For Ca3SbN (Pm-3m), which pressure brings the lattice parameter a to 4.666 Å, within 0.005 Å? Each trial is a PET-OMAD-S+D3(BJ) calculation in UPET. The available settings are 0, 1.5, 3 and 4.5 GPa. There are no runs at any other setting.

First run, at 0 GPa: 4.730 Å.
We know that pressure usually shortens the lattice parameters. With the current value too high, that points to 3 GPa, and the run there gives 4.664 Å.
That is within the tolerance, so the search stops here.